To find the biaxial strain in the (0001) plane at which Zn3HgS4 (P3m1) has a volume per atom of 21.20 Å³ (within 0.05 Å³), I ran a series of PBEsol calculations with VASP 6.6.1. Runs are only possible at -2, -1, 0, +1 and +2 %, so the answer has to come from one of those settings.

The first run, at 0 %, gives 20.67 Å³. The value so far is too low, and since stretching a crystal usually gives it more volume, the next setting to try is +1 %, which gives 20.94 Å³. Following a linear estimate based on the last two runs, the target lies near +2.0 %. The nearest available choice, +2 %, gives 21.21 Å³. That is within the tolerance of the target, so the search stops here.